Unnamed-code calculations with PBE+D3(BJ) guide the search. The target is a lattice parameter a of 6.9534 Å for Sb2TeSe2 (R-3m), within 0.0090 Å. We vary the share of Se replaced by S. The runs exist for 0, 25, 50, 75 and 100 %, and for no other settings.

The search starts at 50 %, with a result of 7.0278 Å. The value is too high. One run does not show which way to go, so we try 0 %. It gives 7.1236 Å.

A straight line through the last two runs reaches the target at about 89 %. The nearest available setting is 100 %. It gives 6.9523 Å. That is close enough to 6.9534 Å, and we stop here after three runs.